The task is to find which of 8 crystals of space group I4/mmm has a maximum zone-centre phonon frequency without LO shift of 154.68 cm⁻¹, within 20.00 cm⁻¹. We shall calculate the maximum zone-centre phonon frequency without LO shift with PBE in the unnamed code, taking one candidate after another.

From earlier calculations we already know the bulk modulus of each candidate:

```
candidate,bulk modulus (GPa)
W2MoN3,341.07
CuAgSn,69.25
Sc4AlN5,200.73
K3Na2Br5,14.89
TaW3Si8,208.17
In4Ag,38.78
YAlIn2N4,166.18
Fe4Co3Ni,188.72
```

For crystals of space group I4/mmm, earlier results suggest that the maximum zone-centre phonon frequency without LO shift is mostly higher where the bulk modulus is higher. This is our guide in choosing the next candidate.

The search starts with Sc4AlN5, for which we obtain 743.16 cm⁻¹. Since the value is too high, we look for a lower bulk modulus. In4Ag has 38.78 GPa, and its result is 100.99 cm⁻¹. Fitting a straight line to the last two results, we expect the target near a bulk modulus of 52.32 GPa. We try CuAgSn, the nearest remaining candidate at 69.25 GPa, and get 166.12 cm⁻¹. This lies within the tolerance, so we have found our crystal after three runs.